# Value of the pressure for a chosen density in ThFe2 (cubic Laves)

For ThFe2 (cubic Laves), the pressure is sought at which the density comes to 11.2 g/cm³ within 0.1 g/cm³. The runs use r2SCAN in the unnamed code. Calculations are available only at the following settings: 0, 3, 6, 9 and 12 GPa.

The run at 0 GPa comes first and gives 10.9 g/cm³. The value so far is too low. Since pressure raises the density, the next run uses 6 GPa, which gives 11.5 g/cm³. Drawing a straight line through the last two results puts the target near 3.0 GPa. At 3 GPa, the nearest setting, the value is 11.2 g/cm³. The target of 11.2 g/cm³ is thus met within the tolerance, and the search stops here.